The target is a substitution energy of 6.42 eV, with a tolerance of 0.30 eV. There are 11 germanium-doped crystals to choose from. Each substitution energy comes from a PBEsol calculation in the unnamed plane-wave code. The table below lists the distance to the site's neighbours of each candidate. These values come from earlier calculations.

\begin{tabular}{lrrr}
\hline
candidate & crystal structure & defect & mean distance to neighbours (Å) \\
\hline
InBiS3 & – & Ge-doped, sheet, cell of 35 atoms & 2.63 \\
MgCN2 & R-3m & Ge-doped, cell of 64 atoms & 1.75 \\
NiSi & P2\_13 & Ge-doped, cell of 32 atoms & 2.45 \\
InP & wurtzite & Ge-doped, cell of 36 atoms & 2.58 \\
AlCu & C2/m & Ge-doped, cell of 30 atoms & 2.73 \\
ZrHfTi2Si4 & P-1 & Ge-doped, cell of 32 atoms & 2.67 \\
Nb3In & Pm-3n & Ge-doped, cell of 32 atoms & 2.85 \\
GaAl3As4 & P-3m1 & Ge-doped, cell of 32 atoms & 2.67 \\
BeSiN2 & Pna2\_1 & Ge-doped, cell of 32 atoms & 1.84 \\
Ta2O5 & Cmmm & Ge-doped, +0.8\% biaxial strain in the (001) plane, cell of 42 atoms & 1.95 \\
BaSi2 & P4\_332 & Ge-doped, cell of 48 atoms & 2.49 \\
\hline
\end{tabular}

The choice of candidate relies on earlier results for germanium-doped crystals. In those results, the substitution energy is mostly lower where the distance to the site's neighbours is larger.

1. Candidate one is Ge-doped BaSi2. Its calculated substitution energy is −0.14 eV.
2. The value is too low. The next crystal, Ge-doped MgCN2, has a smaller distance to the site's neighbours of 1.75 Å. The result is 6.39 eV.

The search is complete after two runs. This crystal meets the target.